The aim is to identify, among 9 crystals of space group P6_3mc that contain oxygen, one with a minimum direct gap of 6.086 eV within 0.080 eV. The candidates are calculated one after the other with HSE03 in VASP. Relaxation of the crystal structures had been carried out with PBE before the present calculations were made.

The mean atomic mass of each candidate is already known and is listed in the table below.

| candidate | mean atomic mass (u) |
|---|---|
| VAlO4 | 23.7 |
| TiSiO4 | 23.3 |
| SiGeO4 | 27.5 |
| SnSiO4 | 35.1 |
| AlSbO4 | 35.5 |
| AlNO4 | 17.5 |
| AlBiO4 | 50.0 |
| HfSiO4 | 45.1 |
| AlPO4 | 20.3 |

For crystals of space group P6_3mc that contain oxygen, a higher mean atomic mass has mostly been found to go with a smaller minimum direct gap in earlier results, and the choice of the next candidate is guided accordingly.

The first candidate is SnSiO4, for which a minimum direct gap of 4.337 eV is obtained. Since the value falls short of the target, a candidate with a lower mean atomic mass is chosen, namely TiSiO4 (23.3 u). The calculation yields 5.377 eV. A crystal with a lower mean atomic mass is needed because the last value is too low. The choice falls on AlNO4 (mean atomic mass 17.5 u), which gives 6.088 eV. The target of 6.086 eV is met within the tolerance, and the search among the crystals ends here.